The target is a volume per atom of 11.565 Å³ (within 0.010 Å³) for Hf6CN5 (C2/m). Calculations with r2SCAN in VASP 6.6.1 locate the required strain along [100] under uniaxial stress. Runs are available at -1.6, -0.8, 0, +0.8 and +1.6 % and at no intermediate values.

The first run, at 0 %, gives 11.647 Å³. At this stage the result is too high. It is known that stretching a crystal usually gives it more volume. The search therefore moves to -0.8 %, which yields 11.589 Å³.

The last step went the right way but not far enough, so -1.6 % is next. It gives 11.532 Å³. Between the adjacent settings -1.6 % and -0.8 %, the results enclose the target of 11.565 Å³. Neither lies within the tolerance, however. The best available setting is -0.8 %, giving 11.589 Å³. A linear estimate puts the target at roughly -1.14 %.

The table below collects every run reported here, ordered as carried out.

```
strain (%),volume per atom (Å³)
0,11.647
-0.8,11.589
-1.6,11.532
```